# The volume per atom of crystals that contain sulfur compared with a target value

Among 14 crystals that contain sulfur, the question is which has a volume per atom of 23.2 Å³, within 0.4 Å³. To answer it, candidates are calculated in turn with PBE+D3(BJ) in VASP.

The mean atomic mass of each candidate is already known and is listed in the table below.

| candidate | mean atomic mass (u) |
|---|---|
| WS2 (Pmc2_1) | 83 |
| ZrSiS (P4/nmm) | 50 |
| CdS (rock salt) | 72 |
| SnS (Pnma) | 75 |
| Si8GeSb3S2 (P1) | 52 |
| HfS3 (P2_1/m) | 69 |
| CaS (rock salt) | 36 |
| PbS (CsCl type) | 120 |
| HgS (rock salt) | 116 |
| HgS (P3_221) | 116 |
| CrSBr (Pmmn) | 55 |
| As10Se12S3 (P1) | 72 |
| PbS (WC type) | 120 |
| ScSF (P3m1) | 32 |

For crystals that contain sulfur, previous results suggest a simple guide: where the mean atomic mass is higher, the volume per atom is mostly larger as well. The candidates are picked with this in mind.

We begin with WS2. Its volume per atom comes out as 18.0 Å³. Since the result lies below the target, we turn to a crystal with a higher mean atomic mass. This is PbS (CsCl type), at 120 u, and it gives 23.2 Å³. The search ends with this crystal, after two runs.